Among 13 crystals that contain chlorine, which one has a band gap equal to 4.576 eV, to within 0.200 eV? We answer this by calculating the band gap of candidates in turn, using PBEsol in Quantum ESPRESSO.

For each candidate the formation energy has been calculated before, and the values are listed in the table.

| candidate | structure | formation energy (eV/atom) |
|---|---|---|
| KNaWCl6 | F-43m | -1.287 |
| In2CuAgCl8 | P-4 | -0.883 |
| Cu2HgCl4 | I-42m | -0.516 |
| K4Cl3F | Pm-3m | -2.116 |
| CuAuICl | Pmm2 | -0.114 |
| Y2PBr2Cl | P4/mmm | -1.672 |
| CsKCl2 | Cmcm | -1.970 |
| Mg3NCl3 | Pm-3m | -1.278 |
| Cs3RbCl4 | Im-3m | -1.997 |
| Cu4ICl3 | P-43m | -0.360 |
| Ni2NCl | P-4m2 | 0.037 |
| AgBiSCl2 | Cmcm | -0.656 |
| Na4MgCdCl8 | P2/m | -1.715 |

Earlier results for crystals that contain chlorine show that those with a higher formation energy mostly have a smaller band gap. We use this to guide the choice. Starting with Na4MgCdCl8, the calculation gives 3.971 eV. To bring the value up, we move to CsKCl2, whose formation energy of -1.970 eV/atom is lower. Its result is 4.573 eV. So this is the crystal we were seeking, and no further candidates need be examined.